### Searching over share of In replaced by Al for a target density in InN (zinc blende)

The task is to find the share of In replaced by Al at which InN (zinc blende) has a density of 5.6 g/cm³. A result within 0.2 g/cm³ counts. We use r2SCAN+D4 in VASP 6.6.1. We can only run the calculation at a fixed set of settings. These are 0, 25, 50, 75 and 100 %.

Our starting point is 25 %. There the value is 6.3 g/cm³.

That is too high. One run does not tell us which way to go. So we make a second run, at 50 %. It gives 5.6 g/cm³.

That meets the tolerance. No further runs are needed.